The task is to find the pressure at which the density of MgZn4CuO6 (P3m1) reaches 5.307 g/cm³, to within 0.010 g/cm³. Calculations with PBE in VASP are used to answer it. Only the settings 0, 2, 4 and 8 GPa are available for calculation.

At 0 GPa the result is 5.024 g/cm³.

Because pressure raises the density, a value that is too low points towards 2 GPa. That setting is run next and yields 5.102 g/cm³.

The last two runs, joined by a straight line, point to about 7.3 GPa. The run at 8 GPa, the nearest available, gives 5.313 g/cm³.

This meets the target of 5.307 g/cm³ within tolerance. The search is complete after three runs.